Here we search for the biaxial strain in the (0001) plane that brings the strain normal to the plane of W2Mo2Te5Se3 (P3m1) to 0.8 % within 0.1 %, using rev-vdW-DF2 in VASP 6.6.1. Only -1.6, -0.8, +0.8 and +1.6 % can be chosen as settings for a run.

We start at +1.6 % and obtain -0.8 %. The current value is too low, and since a crystal that is stretched in a plane usually gets thinner across it, we choose +0.8 % for the next run. It yields -0.4 %. A linear estimate from the last two runs puts the target near -1.60 %. We run at -1.6 %, the closest available setting, and get 0.8 %. With this, we are within the tolerance of the target, and no further runs are needed.